This entry records a search among 10 crystals that contain zinc for one with a Debye temperature of 325.2 K, to within 8.0 K. Candidates are calculated one after another using MACE-MPA-0 in MACE 0.3.16. Earlier calculations provide the mean nearest-neighbour distance for every candidate, as given in the following table.

```
candidate    structure  mean nearest-neighbour distance (Å)
Mn2ZnIn8Cu        P422                               2.8052
MgHf4ZnO10        Amm2                               2.0307
ZnCd3O4          P-43m                               2.0929
Zn5CuO6           P31m                               1.9983
CaZn5O6           P31m                               2.0164
ZnAlGa3CdO8        R3m                               1.9848
K4Zn3CdO6           P1                               2.1963
Zn2CdTe3        Cmc2_1                               2.7187
MgZnGeS4          Imma                               2.4357
Zn12WMo           R-3m                               2.7167
```

Previous results for crystals that contain zinc point to an opposing tendency, namely that a larger mean nearest-neighbour distance mostly accompanies a lower Debye temperature. This informs the choice. The first calculation, for MgZnGeS4, yielded 292.3 K. The value lies below the target. The next calculation was for K4Zn3CdO6, which has a smaller mean nearest-neighbour distance (2.1963 Å), and the result was 321.4 K. This identifies the crystal in question, and no further candidates were examined.